A target maximum zone-centre phonon frequency without LO shift among crystals of space group Pmm2 that contain gold

We now seek, among 8 crystals of space group Pmm2 that contain gold, a crystal with a maximum zone-centre phonon frequency without LO shift of 145.09 cm⁻¹, allowing 4.00 cm⁻¹. The maximum zone-centre phonon frequency without LO shift is obtained with SevenNet-0 in SevenNet for one candidate after another.

Earlier calculations give the volume per atom of every candidate. These values are collected in the following table.

| candidate | volume per atom (Å³) |
|---|---|
| Zr2InAuO6 | 14.235 |
| Cu2AgAu | 15.251 |
| In3Cu2Au2Sn | 20.175 |
| In2CuAg4Au | 18.246 |
| CoAu2Pd3Sn2 | 16.920 |
| Fe2Ni2AuPt3 | 13.771 |
| In4Ni6AuPd | 16.653 |
| NiAu2Pd3Sn2 | 16.879 |

Earlier results for crystals of space group Pmm2 that contain gold show that those with a larger volume per atom mostly have a lower maximum zone-centre phonon frequency without LO shift. This guides the choice of the next candidate.

1. The first candidate is Cu2AgAu, whose maximum zone-centre phonon frequency without LO shift comes out as 201.90 cm⁻¹.
2. This is too high, so the next candidate should have a larger volume per atom: In4Ni6AuPd, with a volume per atom of 16.653 Å³. It gives 244.43 cm⁻¹.
3. Against expectation, In4Ni6AuPd ends up further from the target. The volume per atom is a guide, not a law, and the search continues. Since the value is too high, the next candidate is CoAu2Pd3Sn2, with a larger volume per atom of 16.920 Å³. Its result is 154.30 cm⁻¹.
4. Too high. Following the rule of thumb, we choose In2CuAg4Au, whose volume per atom of 18.246 Å³ is larger, and find 147.03 cm⁻¹.

The result meets the target of 145.09 cm⁻¹ within the tolerance, and this crystal is the one sought.